This search looked for a crystal among 14 crystals of space group P6/mmm whose linear thermal expansion coefficient at 300 K was 7.44 ×10⁻⁶/K to within 0.30 ×10⁻⁶/K. Each candidate was calculated separately with PBEsol in VASP. For each candidate, formation energy was available from earlier calculations and is shown here.

| candidate | formation energy (eV/atom) |
|---|---|
| ZrB2 | −1.0820 |
| YSc3B8 | −0.7997 |
| TiB2 | −1.1251 |
| TaAl2 | −0.1328 |
| YZr3B8 | −0.9622 |
| ScHf3B8 | −1.0613 |
| HfB2 | −1.0948 |
| YCu5 | −0.1881 |
| LuYCo6B4 | −0.5757 |
| HfNb3B8 | −0.8671 |
| Mg3ScB8 | −0.3383 |
| LaCu2 | −0.1719 |
| Y3ScB8 | −0.6749 |
| BaPd5 | −0.3182 |

The choice was guided by earlier results for crystals of space group P6/mmm: in most of them, a higher formation energy came with a larger linear thermal expansion coefficient at 300 K.

The first candidate was YSc3B8, with a linear thermal expansion coefficient at 300 K of 5.83 ×10⁻⁶/K. To bring the value up toward the target, LuYCo6B4 was taken next for its higher formation energy of −0.5757 eV/atom. The result was 7.50 ×10⁻⁶/K. This crystal was within the tolerance of the target, and the search ended after two runs.